## Searching crystals that contain silicon for a target band gap

We search 11 crystals that contain silicon for a band gap of 2.15 eV within 0.10 eV, calculating each candidate separately with PBEsol in GPAW.

The table below shows the mean nearest-neighbour distance of each candidate, as found in earlier calculations.

| candidate | structure | mean nearest-neighbour distance (Å) |
|---|---|---|
| Li4Au2SiSn | R3m | 2.61 |
| SiC | Pmma | 1.83 |
| TiNi6Si4 | P-6m2 | 2.28 |
| VW2Si6 | Immm | 2.57 |
| Si2SnN4 | Pm | 1.80 |
| Zn2SiO4 | I-42d | 1.74 |
| TiSiO4 | P6_3mc | 1.66 |
| Si7GeSn4 | Pm | 2.43 |
| Si5GeC6 | P31m | 1.89 |
| Cu4SiCS6 | C2 | 2.01 |
| TaSi3C4 | Pm | 1.81 |

For crystals that contain silicon, earlier results link a larger mean nearest-neighbour distance to a smaller band gap in most cases, and the choice of the next candidate follows this trend.

For Cu4SiCS6, the first candidate, the calculation yields 0.70 eV.

To raise the value, the next candidate is TiSiO4, with a smaller mean nearest-neighbour distance of 1.66 Å. It gives 4.10 eV.

A straight line through the last two results puts the target at a mean nearest-neighbour distance of about 1.86 Å. Among the remaining candidates, Si5GeC6 comes nearest (1.89 Å), and it gives 2.20 eV.

This crystal reaches the target of 2.15 eV within the tolerance, and the search stops.